Search for the thickness of a film with (110) faces that gives KCl (CsCl type) the wanted minimum direct gap

Here the question is at what thickness of a film with (110) faces the minimum direct gap of KCl (CsCl type) comes to 5.095 eV within 0.007 eV, and it is answered by r2SCAN+D4 calculations run in VASP. Prior to computing the properties, each structure was relaxed with r2SCAN. At 7.9, 10.6, 13.2 and 15.9 Å, and at no other setting, runs could be performed.

A value of 5.117 eV is obtained in the first run, at 13.2 Å. One value that is too high does not indicate how the setting should change, so 10.6 Å is tried next and gives 5.094 eV. The result meets the target of 5.095 eV within the tolerance, which ends the search.